**Selecting among crystals that contain molybdenum by Young's modulus**

The aim was to identify which of 12 crystals that contain molybdenum had a Young's modulus of 197.9 GPa within 10.0 GPa. Candidates were calculated one after the other with PET-MAD-S 1.6 in UPET. Prior calculations supplied the formation energy for the candidates, which is tabulated as follows.

| candidate | formation energy (eV/atom) |
|---|---|
| WMo (R-3m) | 0.48 |
| VMoSi3Ge (Amm2) | −0.31 |
| Ti3W2MoSi3 (I4mm) | −0.23 |
| Nb2Mo2CN3 (P3m1) | −0.70 |
| Hf2Ti3Mo3N8 (Pm) | −1.35 |
| Mo4Ge3Sn (R3m) | 0.36 |
| RhMo3 (Pm-3n) | −0.03 |
| HfNbMo2N4 (P2/m) | −0.96 |
| TaWMo2 (Heusler) | −0.13 |
| ScVMo2 (P2/m) | 0.10 |
| WMoC (R3m) | −0.07 |
| TaMo2N3 (P6_3/mmc) | −0.71 |

The selection relied on a trend observed earlier for crystals that contain molybdenum: where the formation energy was higher, the Young's modulus was mostly lower.

1. We began with WMoC, which gave 284.8 GPa.
2. The value lay above the target, and the search moved to a higher formation energy. The candidate Mo4Ge3Sn, with a formation energy of 0.36 eV/atom, gave 93.0 GPa.
3. The last two results, joined by a straight line, pointed to a formation energy of about 0.12 eV/atom. Among those left, ScVMo2 was closest at 0.10 eV/atom, and it gave 164.2 GPa.
4. Drawing a straight line through the last two results gave an estimated formation energy of about −0.02 eV/atom. The closest remaining candidate was RhMo3, with −0.03 eV/atom, which gave 250.3 GPa.

The search terminated after four runs without identifying the wanted crystal. Its formation energy was constrained by the results and the guiding rule to lie between −0.03 eV/atom and 0.10 eV/atom, yet the untried candidates all lay outside this range. The result closest to it was 164.2 GPa, obtained for ScVMo2.